# Looking among crystals of three elements for a set transverse speed of sound

Aim: among 11 crystals of three elements, find one with a transverse speed of sound of 1.734 km/s, within 0.090 km/s. Candidates are calculated one by one with PBE in the unnamed plane-wave code.

Values of mean nearest-neighbour distance for the candidates come from earlier calculations and are given below.

\begin{tabular}{lr}
\hline
candidate & mean nearest-neighbour distance (Å) \\
\hline
TiAl2Pt (Heusler) & 2.70 \\
LiYTe2 (R3m) & 2.86 \\
MgZnO2 (P-4m2) & 1.99 \\
KPd2As2 (P4/mmm) & 2.74 \\
HfPtBi (I4mm) & 2.92 \\
ScTaCo2 (P4/mmm) & 2.66 \\
AgPtSn2 (P-3m1) & 2.79 \\
TiAlNi2 (Heusler) & 2.55 \\
MgCo2O4 (spinel) & 1.94 \\
TiTaN2 (P-3m1) & 2.18 \\
AuPS4 (I-4) & 2.13 \\
\hline
\end{tabular}

For crystals of three elements, earlier results link a larger mean nearest-neighbour distance with a lower transverse speed of sound in most cases. That trend steers the choice of candidate. The first candidate is HfPtBi, with a transverse speed of sound of 1.466 km/s. Below the target, so the search moves to a smaller mean nearest-neighbour distance. LiYTe2, with 2.86 Å, gives 0.998 km/s. LiYTe2 does not follow the guide: its result is further off. Mean nearest-neighbour distance alone does not decide the matter, and the search continues. Since the value is too low, ScTaCo2 is chosen for its smaller mean nearest-neighbour distance of 2.66 Å. Its result is 2.608 km/s. A straight line through the last two results puts the target at a mean nearest-neighbour distance of about 2.77 Å. Of those left, AgPtSn2 comes nearest (2.79 Å) and gives 1.512 km/s. A straight line through the two latest results meets the target at a mean nearest-neighbour distance of about 2.76 Å. KPd2As2 (2.74 Å) is the nearest still untried, and it gives 1.766 km/s. This is the crystal that was looked for, so the search ends here.